## Which of the crystals of space group P-3m1 has the wanted elastic constant C12

Question: which of 10 crystals of space group P-3m1 has an elastic constant C12 of 134 GPa, within 4 GPa? The elastic constant C12 is calculated with PET-OMat-S in UPET, one candidate at a time.

Earlier calculations already provide the mean nearest-neighbour distances of the candidates, shown here:

```
candidate  mean nearest-neighbour distance (Å)
FeCoNi2                                 2.4899
Hf3CN2                                  2.2668
Nb2N3                                   1.8642
GeSn2S3                                 2.8353
LaAl2As2                                2.6770
FeNiTe2                                 2.6029
FeMo2                                   2.6175
HfTi2N3                                 2.1677
Ni2TeSe                                 2.5620
ZrV2N3                                  2.1253
```

The choice is guided by earlier results for crystals of space group P-3m1: a larger mean nearest-neighbour distance has mostly come with a lower elastic constant C12.

HfTi2N3 comes first. Its elastic constant C12 is 141 GPa.

To come down, the next choice is Hf3CN2, whose mean nearest-neighbour distance of 2.2668 Å is larger. It gives 134 GPa.

This crystal fits the target, so the search stops here.